### Finding the biaxial strain in the (0001) plane that gives HfRhGe (P-62m) a target volume per atom

Which biaxial strain in the (0001) plane gives HfRhGe (P-62m) a volume per atom of 15.971 Å³, within 0.030 Å³? We address this with r2SCAN calculations in VASP 6.6.1. Calculations are available only at -2, -1, 0, +1 and +2 %.

We start at 0 %. This gives 16.251 Å³.

The result to date is too high. The next step follows from the fact that stretching a crystal usually gives it more volume. Setting −1 % gives 16.113 Å³.

A linear estimate from the last two runs points to about −2.0 %. We run the closest available setting, −2 %. This yields 15.951 Å³.

The target, 15.971 Å³, is thus met within the tolerance. In total the search took three runs.